The goal is the share of Y replaced by Al at which YScN2 (C2) has a lattice parameter c of 5.33 Å, to within 0.02 Å. Each run uses PBE in VASP 6.6.1. Only 0, 33.3, 66.7 and 100 % are open to calculation.

The first setting tried is 0 %. It yields 5.79 Å. The value from the first run is too high. That run used an extreme setting, so every remaining setting lies on one side. We try 66.7 % next and get 5.40 Å. The step helped but fell short. Continuing to 100 % gives 5.32 Å. That is within the tolerance, so no further run is needed. Total: three runs.